Adjusting pressure to reach a target density for NbO2 (rutile)

We sought the pressure at which the density of NbO2 (rutile) reaches 5.83 g/cm³, within 0.01 g/cm³, using SevenNet-l3i5 calculations in SevenNet. Runs are available at 0, 2, 4, 6 and 8 GPa and at no other settings.

The first run, at 0 GPa, gives 5.65 g/cm³. Because pressure raises the density, a result that is too low points towards 2 GPa. The calculation at that setting gives 5.70 g/cm³. A straight line through the last two runs reaches the target at about 7.2 GPa. The nearest available setting is 8 GPa, which gives 5.83 g/cm³. As this falls within the tolerance, the search stops, having taken three runs in total.

For completeness, the calculations are collected in the following table in chronological order.

```
pressure (GPa),density (g/cm³)
0,5.65
2,5.70
8,5.83
```